Which of 8 crystals of space group R3 has an effective hole mass of 1.8 mₑ, within 0.1 mₑ? We calculate the effective hole mass with r2SCAN+rVV10 in VASP 6.6.1, one candidate at a time. Each candidate already has a calculated minimum direct gap. The values are these:

| candidate | minimum direct gap (eV) |
|---|---|
| Ge3SnO6 | 3.6 |
| Mg2SiGeO6 | 5.7 |
| NbSn2BiO6 | 2.6 |
| LaYScAlO6 | 4.9 |
| Mg2TiSiO6 | 3.9 |
| In5BN6 | 0.5 |
| Al5BN6 | 5.1 |
| AlGa5N6 | 2.7 |

Earlier results for crystals of space group R3 show a trend: the minimum direct gaps and effective hole masses mostly rise together. This trend steers the choice of the next candidate. The first candidate is NbSn2BiO6, with an effective hole mass of 0.6 mₑ. Since the value is too low, we choose Mg2SiGeO6, whose minimum direct gap is larger at 5.7 eV. Its result is 2.2 mₑ. By a straight line through the last two results, the target lies near a minimum direct gap of 4.9 eV. Closest among those left is LaYScAlO6 with 4.9 eV, and it gives 1.8 mₑ. The result matches the target of 1.8 mₑ within the tolerance. This is the crystal the search looks for.